# Formation energy among crystals that contain copper

This entry seeks, among 12 crystals that contain copper, one with a formation energy of -0.528 eV/atom, within 0.030 eV/atom. The formation energy is calculated for one candidate at a time with PBE in CP2K. The table lists the candidates with their known mean atomic masses.

| candidate | structure | mean atomic mass (u) |
|---|---|---|
| Al6Co2Ni3Cu | Cm | 43 |
| Zn3Cu | P6_3/mmc | 65 |
| ZrCu2WO6 | R-3 | 50 |
| TiAl8CuRh2 | Cmmm | 44 |
| Cu3Ag3Sn2 | R3m | 94 |
| CuPtIrRu | P4mm | 138 |
| SrCuP | P6_3/mmc | 61 |
| Cu2GeSe3 | Imm2 | 73 |
| Al2CuAg | P2/m | 56 |
| CuAuSn2 | Pmma | 124 |
| Cu2ZnSnSe4 | I-42m | 78 |
| Ta2CoCu | Amm2 | 121 |

Within crystals that contain copper, earlier results link a higher mean atomic mass to a higher formation energy in most cases, which guides the choice of candidates. Starting with Ta2CoCu gives 0.036 eV/atom. Too high a value calls for a lower mean atomic mass. The candidate Cu3Ag3Sn2, with 94 u, is calculated next and gives 0.115 eV/atom. Against expectation, the result for Cu3Ag3Sn2 moves away from the target, so mean atomic mass is not the only influence. With the result too high, Al2CuAg is chosen for its lower mean atomic mass of 56 u. It returns -0.045 eV/atom. Since the result exceeds the target, TiAl8CuRh2 follows, its mean atomic mass being lower at 44 u. The result is -0.352 eV/atom. Since the result exceeds the target, Al6Co2Ni3Cu follows, its mean atomic mass being lower at 43 u. The result is -0.537 eV/atom. Here the crystal that was looked for is found, and no further candidates are needed.